Using PBEsol in VASP, the ionisation energy was calculated for one candidate at a time, to find which of 10 films with (010) faces reaches 5.82 eV, within 0.10 eV. For reference, here is the band gap of every candidate, taken from previous calculations.

\begin{tabular}{lrrr}
\hline
candidate & crystal structure & film & band gap (eV) \\
\hline
ZrO2(010) & Pca2\_1 & 5.1 Å & 3.330 \\
Al2Ga3Sb4As(010) & Cm & 8.6 Å & 0.635 \\
Ge3SnTe4(010) & Cm & 4.2 Å & 0.379 \\
ZnSb(010) & Pbca & 11.5 Å & 0.336 \\
BaCaSn2S4(010) & – & 12 Å, Ca at the surface & 1.726 \\
Ge3TeSeS(010) & Cm & 9.9 Å & 0.581 \\
In3SbAsP(010) & Cm & 4.4 Å & 1.438 \\
GaHO2(010) & Pnma & 6.0 Å & 2.949 \\
MgCdHgTe3(010) & Imm2 & 4.6 Å & 1.649 \\
Al3Ga2AsP4(010) & Cm & 3.9 Å & 1.946 \\
\hline
\end{tabular}

For films with (010) faces, previous calculations suggest a simple rule: where the band gap is larger, the ionisation energy is mostly higher. The next candidate is picked accordingly.

A first calculation for BaCaSn2S4(010) yields an ionisation energy of 4.38 eV.

Below the target, so the search turns to a larger band gap. For GaHO2(010), with a band gap of 2.949 eV, the result is 7.45 eV.

A linear estimate from the last two results points to a band gap near 2.300 eV. The closest remaining candidate is Al3Ga2AsP4(010), at 1.946 eV, which yields 5.78 eV.

This crystal is the one we were looking for, so the search stops here.